**Searching crystals of space group Pmmm for a target maximum zone-centre phonon frequency without LO shift**

Candidates: 8 crystals of space group Pmmm. Wanted: a maximum zone-centre phonon frequency without LO shift of 704.03 cm⁻¹, tolerance 20.00 cm⁻¹. The maximum zone-centre phonon frequency without LO shift is computed candidate by candidate with HSE06 in the unnamed code.

Known bulk moduli from earlier calculations, listed by candidate:

```
candidate   bulk modulus (GPa)
ZrTa3C4                  321.2
Al4CoNi2Ir               195.4
NiCuPdSb                 145.9
HfTa3C4                  324.1
InNiCuPd                 143.3
AlNiCuIr                 209.0
Al4CoNi2Cu               163.9
NiCuPd4Sn2               155.1
```

For crystals of space group Pmmm, earlier results link bulk modulus and maximum zone-centre phonon frequency without LO shift. A higher bulk modulus mostly means a higher maximum zone-centre phonon frequency without LO shift. The next candidate is chosen on that basis. Starting candidate: NiCuPdSb, with 212.50 cm⁻¹. The result is below the target. HfTa3C4 has a higher bulk modulus (324.1 GPa) and is tried next. It gives 701.79 cm⁻¹. The target was 704.03 cm⁻¹. This crystal meets it. No further candidates are needed.